Search over biaxial strain in the (0001) plane for Fe (hcp). Target volume per atom: 9.98 Å³ within 0.01 Å³. Each run is a PBEsol calculation in VASP. Calculations can be done for 0, +0.5, +1 and +1.5 % and for no other settings.

At +0.5 %, the first calculation gives 9.87 Å³. The value so far is too low. It is known that stretching a crystal usually gives it more volume. So the next setting is +1 %. It gives 9.94 Å³. Drawing a straight line through the two latest runs points to about +1.29 %. So the next run is at +1.5 %, which gives 10.01 Å³. No setting reaches the target of 9.98 Å³. The neighbouring settings +1 % and +1.5 % give results on either side of it. Neither result is within the tolerance. The closer one is +1.5 %, with 10.01 Å³. A straight line between the two results reaches the target at about +1.29 %.